The pressure at which the density of Li2AgP (P6_3/mmc) equals 4.105 g/cm³, to within 0.020 g/cm³, is found by calculations in MACE with MACE-MPA-0. Only the following settings are available for calculation: 0, 1.5, 3 and 4.5 GPa.

The search begins at 0 GPa, where the value is 4.006 g/cm³. The last result is too low, and pressure raises the density. Accordingly, 1.5 GPa is tried next. It yields 4.117 g/cm³. This meets the target 4.105 g/cm³ within the tolerance. The search ends, having taken two runs.